Searching crystals of space group P3m1 for a target Debye temperature

Among 15 crystals of space group P3m1, we look for a Debye temperature of 242 K within 20 K, computing each candidate with PBEsol in the unnamed code. We take the volume per atom of each candidate from earlier calculations and collect it in the table below.

| candidate | volume per atom (Å³) |
|---|---|
| AlIn5As2P4 | 25.68 |
| V2CoNi2Si4 | 13.21 |
| Al2In4As5P | 25.84 |
| Mg3Hg3Te4Se2 | 31.54 |
| Al3NiPt | 14.74 |
| VMoSi2C4 | 11.03 |
| BeCd5Te4Se2 | 30.05 |
| ZrWSi | 17.71 |
| MgHg3S4 | 24.66 |
| AlAgS2 | 17.87 |
| AlB5N6 | 6.60 |
| SiPbC2 | 14.00 |
| AlWMoC | 12.92 |
| Ta2WCN2 | 10.55 |
| MgZnCd2S4 | 22.76 |

Among crystals of space group P3m1, a larger volume per atom has mostly gone together with a lower Debye temperature in earlier results, and the search makes use of this.

The search opens with Ta2WCN2. Its Debye temperature is 615 K. This is too high, so we take a crystal with a larger volume per atom next: AlAgS2, whose volume per atom is 17.87 Å³. It gives 354 K. Drawing a straight line through the last two results, we expect the target at a volume per atom of about 21.01 Å³. The nearest candidate left is MgZnCd2S4 (22.76 Å³), which yields 261 K. This crystal matches the target of 242 K, and the search stops after three runs.